The question is at which strain along [100] under uniaxial stress the volume per atom of PdPtSn8 (C222) reaches 24.274 Å³, within 0.020 Å³. Calculations with PET-MAD-S 1.6 in UPET answer it. The permitted settings are -1.5, 0, +1.5 and +3 %. Runs at other settings are not possible.

At 0 % the result is 24.111 Å³.

The value so far is too low. It is known that stretching a crystal usually gives it more volume. The next setting is chosen on the side this points to. That setting is +1.5 %. It gives 24.262 Å³. This value counts as a match for the target of 24.274 Å³. The search ends here.